# The ionisation energy of MoS2 (single layer) as a function of biaxial strain in its plane

The question taken up next concerns MoS2 (single layer): which biaxial strain in its plane gives it an ionisation energy of 5.79 eV, to within 0.01 eV? It is settled by calculations with PBE in VASP 6.6.1. Calculations are available at 0, +1, +2 and +4 % and at no other settings.

We begin at +1 %, where the calculation yields 5.85 eV. This is too high. Since a single run does not show in which direction to move, a second run is made at +2 %. It gives 5.79 eV. With this result inside the tolerance, the search stops here, having taken two runs.